What pressure puts the minimum direct gap of BaTiO3 (Amm2) at 3.92 eV? Within 0.04 eV is good enough. We try settings one by one with G0W0@LDA in ABINIT 10.8.3. The geometries here were relaxed with PBE first. These calculations used them as they were. The choices are 0, 3, 6 and 9 GPa. Those are the only settings we can run.

Start with 0 GPa. It comes out at 4.64 eV.

The first run used the extreme setting. Its value came out too high. That leaves one direction. We try 3 GPa and get 4.32 eV.

A linear estimate from the last two runs says about 6.8 GPa. Closest available is 6 GPa. It gives 4.04 eV.

Good direction. Not enough, though. We push on to 9 GPa and get 3.82 eV.

Between 6 GPa and 9 GPa there is nothing else to try. The target 3.92 eV lies between them, yet both results miss the tolerance. We report 9 GPa, with 3.82 eV, as the closest. A straight line between the two suggests 7.6 GPa.